Which of 9 films that contain nitrogen has an ionisation energy of 5.2 eV, within 0.1 eV? We calculate the ionisation energy with rev-vdW-DF2 in CP2K, one candidate at a time. Before these calculations, the structures had been relaxed with r2SCAN.

Each candidate's band gap has been calculated before. The values are listed below.

```json
[
  {"candidate": "AlGa3PN3(010)", "crystal structure": "Cm", "film": "6.7 Å", "band gap (eV)": 1.550},
  {"candidate": "GaAlN2(010)", "crystal structure": "Cm", "film": "7.9 Å", "band gap (eV)": 2.164},
  {"candidate": "MgSiN2(010)", "crystal structure": "Pna2_1", "film": "9.7 Å", "band gap (eV)": 2.880},
  {"candidate": "AlBN2(11-20)", "crystal structure": "R3m", "film": "5.7 Å", "band gap (eV)": 2.679},
  {"candidate": "Sn3N4(0001)", "crystal structure": "P6_3/m", "film": "3.4 Å", "band gap (eV)": 1.192},
  {"candidate": "Sc3AlN4(11-20)", "crystal structure": "R-3m", "film": "7.8 Å", "band gap (eV)": 0.243},
  {"candidate": "Sc3In2N5(010)", "crystal structure": "Immm", "film": "4.5 Å", "band gap (eV)": 1.414},
  {"candidate": "Ga2In2AsN3(11-20)", "crystal structure": "R3m", "film": "5.3 Å", "band gap (eV)": 0.263},
  {"candidate": "ScAl5N6(010)", "crystal structure": "C2/m", "film": "8.8 Å", "band gap (eV)": 0.815}
]
```

Among films that contain nitrogen, earlier results link band gap and ionisation energy: those with a larger band gap mostly have a higher ionisation energy. This helps us pick.

We start with Sn3N4(0001). The result is 6.3 eV. This is too high. So the next crystal should have a smaller band gap. We take Ga2In2AsN3(11-20), with band gap 0.263 eV. It gives 5.1 eV. That matches the target. The search stops here.